Which of 9 crystals that contain palladium has a phonon-limited resistivity at 300 K of 15.08 μΩ cm, to within 0.50 μΩ cm? To answer this, candidates are calculated one after another with r2SCAN in the unnamed plane-wave code. Earlier calculations provide the Drude plasma energy for every candidate, as given in the following table.

```
candidate,structure,Drude plasma energy (eV)
CuPd3,I4/mmm,5.060
AuPdSn2,P-3m1,7.026
Hf2Al3Pd,R-3m,3.810
PdRh2,Immm,6.730
ZnPd,P4/mmm,7.396
Au3Pd,I4/mmm,7.158
In4NiPd,P4/mmm,7.359
PdSn,NiAs type,7.329
NiAuPdSn,P3m1,4.849
```

Since earlier results for crystals that contain palladium show a lower phonon-limited resistivity at 300 K mostly where the Drude plasma energy is higher, the candidates are chosen with this in view.

The search begins with Hf2Al3Pd, which gives 27.79 μΩ cm. This is too high, so a crystal with a higher Drude plasma energy is taken next. The choice is AuPdSn2, with a Drude plasma energy of 7.026 eV, and it gives 12.38 μΩ cm. Drawing a straight line through the two most recent results, one expects the target at a Drude plasma energy of roughly 6.463 eV. Among those left, PdRh2 (6.730 eV) is nearest, and its result is 11.95 μΩ cm. The value obtained for PdRh2 runs counter to the rule of thumb and lies further from the target. Other influences besides the Drude plasma energy are thus at work, and the search goes on. As the result falls short of the target, the next candidate should have a lower Drude plasma energy. CuPd3, at 5.060 eV, is chosen and yields 15.25 μΩ cm. This result matches the target within the tolerance, so the crystal is the one being looked for. The search required four runs.